### Search among crystals of space group I-42d for a given band gap

Among 10 crystals of space group I-42d, one with a band gap of 1.97 eV (within 0.10 eV) is sought. Candidates are calculated one after the other with optB88-vdW in CP2K 2026.2. Already known for each candidate is the mean atomic mass, as listed here:

```
candidate  mean atomic mass (u)
MgCdS2                     50.2
GaCuTe2                    97.1
AgGaS2                     60.4
GeSnN2                     54.8
LiAlSe2                    48.0
CdGeAs2                    83.7
LiGaS2                     35.2
AgPN2                      41.7
AlAgTe2                    97.5
CdSnSb2                   118.7
```

Earlier results for crystals of space group I-42d indicate that those with a higher mean atomic mass mostly have a smaller band gap, and the choice was guided by this.

1. The search begins with AgGaS2. Its band gap comes out as 0.81 eV.
2. As the result is below the target, LiGaS2 was chosen next for its lower mean atomic mass (35.2 u). This gives 2.74 eV.
3. The linear estimate based on the last two points gives a mean atomic mass of about 45.3 u. Among the candidates not yet calculated, LiAlSe2 is closest at 48.0 u. It gives 3.02 eV.
4. For LiAlSe2, the result went the wrong way despite its mean atomic mass. Other factors besides mean atomic mass clearly play a part, so further candidates are calculated. As the result is above the target, GeSnN2 was chosen next for its higher mean atomic mass (54.8 u). This gives 0.23 eV.
5. A linear estimate from the last two results places the target near a mean atomic mass of 50.6 u. The closest remaining candidate is MgCdS2, at 50.2 u, which gives 1.94 eV.

The result lies within tolerance, so this is the crystal being searched for.